**Control of the density of Ga2CdSe4 (I-4) by biaxial strain in the (001) plane**

This search seeks the biaxial strain in the (001) plane at which the density of Ga2CdSe4 (I-4) equals 5.097 g/cm³ within 0.008 g/cm³, computed with r2SCAN in the unnamed plane-wave code. The accessible settings are restricted to 0, +1.5, +3 and +4.5 %.

At 0 %, the result is 5.158 g/cm³. With the value too high, the next step follows from physics: stretching a crystal usually lowers its density. Hence +3 %, giving 5.046 g/cm³. From a straight line through the last two points, the target lies near +1.6 %. The run at +1.5 %, closest to it, yields 5.098 g/cm³. With this result within tolerance, the search for 5.097 g/cm³ ends.